## Using the biaxial strain in the (001) plane to bring the strain normal to the plane of Al3Ni (Pmmm) to a wanted value

The task in this exercise is to find the biaxial strain in the (001) plane that brings the strain normal to the plane of Al3Ni (Pmmm) to 2.070 %, to within 0.200 %, using PET-OMAD-S as implemented in UPET. Calculations are available only at the following settings: -1.6, -0.8, +0.8 and +1.6 %.

At +0.8 %, the first result is -0.717 %.

Physics tells us that a crystal that is stretched in a plane usually gets thinner across it. With the current value too low, the search moves to -1.6 %, which gives 2.043 %. Here the result meets the target within the tolerance, and the search is complete after two runs.